For MoN (P6_3mc), I'm looking for the strain along [0001] under uniaxial stress that gives a mean nearest-neighbour distance of 2.143 Å ± 0.001 Å, using PBEsol in Quantum ESPRESSO. The settings we could run are -3, -1.5, 0, +1.5 and +3 %. Nothing in between was computed.

First run at 0 %: 2.133 Å. Stretching a crystal usually moves its atoms apart. Given that the value is too low, +3 % is the sensible next setting, and it gives 2.143 Å. That meets the target of 2.143 Å within the tolerance. The search is finished.